The task is to find a crystal with a Sommerfeld coefficient of 1.3 mJ/(K²·mol of atoms), within 0.1 mJ/(K²·mol of atoms), among 14 crystals of space group Immm. Each candidate is calculated separately with PBEsol+DMFT in w2dynamics. Before these calculations, the structures were relaxed with r2SCAN. The DMFT results are for the paramagnetic state at 600 K.

For each candidate, the maximum instantaneous d-shell moment is already known from previous calculations. The table below shows these values.

| candidate | max. instantaneous moment of a d shell (μB) |
|---|---|
| BaSrCu6O8 | 0.91 |
| Ti3CN2 | 1.45 |
| CuPb2O3 | 0.70 |
| Rh2Ru | 1.63 |
| MoPb3O8 | 1.57 |
| Pt2Mo | 1.79 |
| Ga2Co3Ge2 | 1.37 |
| V3GeS8 | 1.99 |
| VPt2 | 1.91 |
| Ir3RuO8 | 1.43 |
| TiV3S8 | 1.87 |
| Ti3VS8 | 1.92 |
| Ba2CuO3 | 0.68 |
| VPd2 | 2.10 |

For crystals of space group Immm, previous results link the two properties. A larger maximum instantaneous d-shell moment usually comes with a larger Sommerfeld coefficient. This guides the choice.

1. Starting with Pt2Mo, we obtain 1.6 mJ/(K²·mol of atoms).
2. Since the value is too high, the next candidate should have a smaller maximum instantaneous d-shell moment. For Rh2Ru (1.63 μB), the result is 2.6 mJ/(K²·mol of atoms).
3. For Rh2Ru, the value moved the wrong way. So the maximum instantaneous d-shell moment does not decide the matter alone. The search proceeds. The next candidate, Ga2Co3Ge2, has a smaller maximum instantaneous d-shell moment of 1.37 μB, since the last result was too high. It gives 1.3 mJ/(K²·mol of atoms).

This value is close enough to the target of 1.3 mJ/(K²·mol of atoms). The search among the crystals ends here.